This search looks for the pressure that brings the density of states near the Fermi level of LuYZrTa (Pmm2) to 0.97 states/eV per atom. A deviation of up to 0.01 states/eV per atom is accepted. All runs use PBE in FLEUR. The crystal structures were relaxed beforehand with r2SCAN. Runs were possible only at the settings 0, 2, 4 and 8 GPa.

We begin at 0 GPa. The result is 1.06 states/eV per atom. Since the first setting lies at one end of the range, a result that is too high leaves only one side open. The search moves to 4 GPa. This run gives 0.97 states/eV per atom. The tolerance is met, and the search stops after two runs.